Which of 11 crystals that contain lead has a volume per atom of 29.248 Å³, to within 0.400 Å³? The volume per atom is calculated for one candidate after another with SG4 in VASP 6.6.1. Each candidate comes with a known mean atomic mass, listed here.

| candidate | mean atomic mass (u) |
|---|---|
| PbTe (rock salt) | 167.4 |
| SnPb3Te4 (Pm-3m) | 156.3 |
| BaPbO3 (cubic perovskite) | 78.5 |
| BaPb2 (CdI2 type) | 183.9 |
| Sn3PbTe4 (Pm-3m) | 134.2 |
| CdPbAsP (P-4) | 106.4 |
| CdPbP2 (I-42d) | 95.4 |
| Hg3PbTe4 (P-43m) | 164.9 |
| CdPbAs2 (I-42d) | 117.4 |
| SnPbTe2 (P4/mmm) | 145.3 |
| CdPbAsP (I2_12_12_1) | 106.4 |

Among crystals that contain lead, a higher mean atomic mass has mostly gone with a larger volume per atom in earlier results, and the choice here follows this. The search begins with BaPbO3, which gives 15.736 Å³. Too low. Next is SnPb3Te4, whose mean atomic mass of 156.3 u is higher, with a result of 32.460 Å³. From the last two results, a straight line points to a mean atomic mass of about 141.4 u. Closest to that is SnPbTe2, with 145.3 u, which gives 31.816 Å³. Too high. Next is Sn3PbTe4, whose mean atomic mass of 134.2 u is lower, with a result of 31.154 Å³. Since the result is above the target, CdPbAs2 is chosen next for its lower mean atomic mass of 117.4 u. Its result is 29.416 Å³. Being within the tolerance, this crystal concludes the search.